In search of the right biaxial strain in the (0001) plane: the effective electron mass of BiFeO3 (R3c)

For BiFeO3 (R3c), I searched for the biaxial strain in the (0001) plane that sets its effective electron mass to 3.904 mₑ, within 0.030 mₑ, using mBJ in VASP 6.6.1. I used crystal structures that had already been relaxed with PBEsol. Only the following settings could be computed: 0, +1.2, +2.4 and +3.6 %.

The first calculation, at 0 %, comes out at 4.481 mₑ. At the edge of the available range, the first setting gives a value above the target. The search is thus restricted to one side. Setting +1.2 % is tried next and yields 4.164 mₑ. A straight line through the last two runs reaches the target at about +2.2 %. The nearest setting available is +2.4 %, and it gives 3.986 mₑ. Still not there, although the trend is right. A step further, to +3.6 %, gives 3.889 mₑ. This falls within the tolerance, and I stopped there.